Which of 12 crystals that contain mercury has a maximum zone-centre phonon frequency without LO shift of 583.53 cm⁻¹, within 8.00 cm⁻¹? We calculate the maximum zone-centre phonon frequency without LO shift for one candidate at a time, using PBE+D3 in SIESTA.

Earlier calculations give the mean nearest-neighbour distance of each candidate. The table below lists these values.

| candidate | structure | mean nearest-neighbour distance (Å) |
|---|---|---|
| Mg2CdHg2S5 | I-4m2 | 2.503 |
| HgCdSe2 | P3m1 | 2.642 |
| MgHgTeSe | R3m | 2.672 |
| MgZn2HgTe4 | P-4m2 | 2.688 |
| HgSe | zinc blende | 2.681 |
| Ba2ZnHgO4 | P4/mmm | 2.187 |
| Hg4Te3Se | P-43m | 2.755 |
| Cd2HgTe3 | P3m1 | 2.846 |
| HgCdSe2 | P-4m2 | 2.643 |
| MgHgBr4 | P-4m2 | 2.615 |
| MgHgS2 | R3m | 2.483 |
| CdHgS2 | P-4m2 | 2.531 |

For crystals that contain mercury, earlier results suggest a pattern. Where the mean nearest-neighbour distance is larger, the maximum zone-centre phonon frequency without LO shift is mostly lower. We let this guide the search. Our first calculation is for MgZn2HgTe4. The maximum zone-centre phonon frequency without LO shift is 293.87 cm⁻¹. The value is below the target. We therefore choose Ba2ZnHgO4, which has a smaller mean nearest-neighbour distance of 2.187 Å, and obtain 587.18 cm⁻¹. This crystal meets the target of 583.53 cm⁻¹. The search took two runs.